Aim: to find the share of Na replaced by Li at which the lattice parameter a of NaBiS2 (R-3m) reaches 4.04 Å, within 0.01 Å. Method: PBE calculations in the unnamed code. No setting other than 0, 33.3, 66.7 and 100 % can be used in the runs.

Starting at 66.7 %, the calculation yields 4.02 Å. Too low. To learn which direction raises it, the next run is at 0 %, which gives 4.07 Å. The last two runs, joined by a straight line, place the target at about 40 %. At 33.3 %, the nearest setting available, the result is 4.05 Å. That lies within the tolerance, and no further runs are needed.

Each of the runs described is set out in the table that follows, in the order performed.

| share replaced (%) | a (Å) |
|---|---|
| 66.7 | 4.02 |
| 0 | 4.07 |
| 33.3 | 4.05 |